Here I determine the biaxial strain in the (100) plane at which AlSb (Pmmn) reaches an in-plane stress of 0.71 GPa, within 0.10 GPa, by calculation with PBEsol in SIESTA 5.4.2. Runs are only possible at -1.6, -0.8, +0.8 and +1.6 %.

I start at -0.8 %, which gives -0.81 GPa.

+0.8 % is the next setting I try, because the value is too low and more stretching needs more tensile stress. It yields 0.72 GPa. This is within the tolerance, so the search ends here after two runs.